On the pressure required for a given change in volume per atom of Zr2Hf3Ti2Si5 (C2)

The question is at which pressure the change in volume per atom of Zr2Hf3Ti2Si5 (C2) reaches -3.09 %, within 0.20 %. I approached it with PBEsol calculations in VASP 6.6.1. The available settings are limited to 1.5, 3, 4.5 and 6 GPa, so the answer has to be taken from among these.

At 1.5 GPa, the calculation gives -1.13 %.

An extreme setting was used first, and the value it produced is too high. The remaining options are all on one side, so the next run is at 4.5 GPa, with the result -3.22 %. With the result inside the tolerance, the search stops at this point.